Calculations with PET-OMat-S in UPET determine which share of Sb replaced by As brings the Debye temperature of GaSb (zinc blende) to 269.7 K, within 4.0 K. Only the settings 0, 25, 50, 75 and 100 % are accessible to the calculations.

At 25 %, the first calculation yields 258.0 K. Too low. A second run at 75 % is needed to see which way the value moves. It gives 293.9 K.

Fitting a straight line to the last two results puts the target near 41 %. The run is made at 50 %, the nearest available setting, and gives 278.7 K. Final state of the search: no setting within the tolerance. The results for the neighbouring settings 25 % and 50 % enclose 269.7 K. Of the two, 50 % comes closest, at 278.7 K. The straight-line estimate for reaching the target is about 39 %.